The search covers 13 crystals of space group P3m1. The goal is a band gap of 2.53 eV, within 0.10 eV. Each candidate is calculated in turn with GLLB-SC in GPAW. The geometries come from an earlier relaxation with PBE.

For all candidates the mean atomic mass is known in advance.

```
candidate  mean atomic mass (u)
Al5InN6                      28
TiHgN2                       69
Ca3Se2S                      52
MgCdSe2                      74
AlGa2N3                      35
InAlSb2                      96
Cd3HgS4                      83
MgSiN2                       20
Sc2Al3BN6                    22
MgCdTeS                      74
Sr3SiSe                      74
Cd8SeS7                      75
SiGe                         50
```

Earlier results on crystals of space group P3m1 give a trend. Where the mean atomic mass is higher, the band gap is mostly smaller. The choice of candidate follows it. The search starts with SiGe. The result is 1.02 eV. That is too low. The next candidate has a lower mean atomic mass. It is MgSiN2, at 20 u, and it gives 3.25 eV. A straight line through the last two results reaches the target at a mean atomic mass near 30 u. The closest candidate still left is Al5InN6 (28 u), which gives 2.58 eV. This crystal is the one sought. No further candidates need checking.